The in-plane stress of CaS (rock salt) should come to 2.230 GPa, give or take 0.200 GPa. We vary the biaxial strain in the (001) plane and compute the in-plane stress with PBEsol in Quantum ESPRESSO. We can only run the calculations at -1.5, -0.75, +0.75 and +1.5 %.

We start at -0.75 %. The result is -1.218 GPa.

So far the result is too low. We know that more stretching needs more tensile stress. This points to +1.5 %, which gives 2.098 GPa.

The value is close enough. The search ends after two runs.